Task: set the biaxial strain in the (110) plane so that the mean nearest-neighbour distance of WO3 (ReO3 type) is 1.944 Å, within 0.001 Å. Method: CHGNet 0.3.0. Program: the chgnet package. Only the settings -1, 0, +1 and +2 % can be computed.

First run at 0 %. Result: 1.933 Å.

The value so far is too low. Since stretching a crystal usually moves its atoms apart, the next setting is +1 %. It gives 1.939 Å.

From the last two runs, a straight line puts the target at about +1.8 %. At +2 %, the closest setting, the run gives 1.944 Å.

This is close enough. The search stops.